# Finding the pressure at which Si2GeSn3N8 (Cm) has the desired lattice parameter c

To find the pressure at which Si2GeSn3N8 (Cm) has a lattice parameter c of 5.948 Å (within 0.004 Å), I ran PBEsol calculations in the unnamed code. Calculations can only be done at 0, 2.5, 5 and 10 GPa.

The first run is at 0 GPa and gives 5.993 Å. So far the value is too high. The next setting follows from the fact that pressure usually shortens the lattice parameters, which points to 5 GPa. Its result is 5.947 Å. That meets the target within the tolerance, and the search ends there. Interpolated, the exact target of 5.948 Å corresponds to about 4.89 GPa.